**Finding the biaxial strain in the (001) plane at which NiPS3 (C2/m) reaches a target density**

The aim is to find the biaxial strain in the (001) plane at which the density of NiPS3 (C2/m) equals 3.202 g/cm³ to within 0.006 g/cm³. I use rVV10 calculations carried out with VASP 6.6.1. For this question I was limited to -0.75, 0, +0.75 and +1.5 %.

My first run, at 0 %, gives 3.272 g/cm³. At this point my result was too high. It is known that stretching a crystal usually lowers its density, so the next setting I chose was +1.5 %, and it yielded 3.199 g/cm³. This is close enough to 3.202 g/cm³ to meet the tolerance, and I stopped there. By interpolation between the runs, a value of exactly 3.202 g/cm³ corresponds to roughly +1.438 %.